Here, BLYP calculations in SIESTA locate the biaxial strain in the (0001) plane that gives VB2 (P6/mmm) a volume per atom of 7.98 Å³ to within 0.02 Å³. Only the settings -3, -2, -1 and 0 % are available for this search.

The initial setting is 0 %, and the result is 8.23 Å³. The value so far is too high. Since stretching a crystal usually gives it more volume, the search moves to −1 %, which gives 8.10 Å³. By a linear estimate from the last two runs, the target lies at about −1.9 %. At the nearest setting, −2 %, the result is 7.98 Å³. With this result inside the tolerance, the search concludes after three runs.